### Locating the strain along [0001] under uniaxial stress at which In2Pt3 (P6_3/mmc) reaches a set volume per atom

Find the strain along [0001] under uniaxial stress for which the volume per atom of In2Pt3 (P6_3/mmc) is 18.42 Å³, to within 0.01 Å³. The volume per atom comes from PET-OMAD-S calculations in UPET 0.3.1. The available settings are -2.25, -1.5, -0.75 and 0 %. There are no runs at any other setting.

We start at 0 %. That gives 18.50 Å³. Current value: too high. The physics says that stretching a crystal usually gives it more volume, so the next setting is -1.5 %, and it yields 18.34 Å³.

On a straight line through the last two results, the target sits at about -0.75 %. At -0.75 %, the nearest setting, we get 18.42 Å³. That meets the target of 18.42 Å³ within the tolerance, which ends the search.